Finding the pressure at which Ti2NbMoN4 (P4/mmm) reaches a target lattice parameter c

Using PBEsol in VASP, we searched for the pressure at which the lattice parameter c of Ti2NbMoN4 (P4/mmm) equalled 8.4841 Å within 0.0030 Å. The available settings were 0, 2, 4, 6 and 8 GPa, and no calculations were made between or beyond them.

A first run was made at 0 GPa. It gave 8.5365 Å.

The result so far was too high. Since pressure usually shortens the lattice parameters, the next run used 2 GPa, which gave 8.5187 Å.

Treating the last two results as lying on a straight line gave an estimate of about 5.9 GPa, so the next run was made at 6 GPa, yielding 8.4852 Å.

The value was within the tolerance of the target, which ended the search.